Worked exercise: using PET-OMat-S in UPET 0.3.1, determine the biaxial strain in the (100) plane for which the volume per atom of TaVO4 (Cmmm) equals 11.63 Å³ to within 0.02 Å³. We are restricted to the settings -1, -0.5, 0, +0.5 and +1 %, since runs are possible at these and at no others.

Starting at -1 %, the result is 11.35 Å³. It is known that stretching a crystal usually gives it more volume. With the present result too low, that points us towards 0 %, and the calculation there gives 11.53 Å³. Drawing a straight line through the two most recent results, we expect the target near +0.56 %. We therefore run at +0.5 %, the closest setting to hand, and obtain 11.63 Å³. We are within the tolerance, so the search is complete.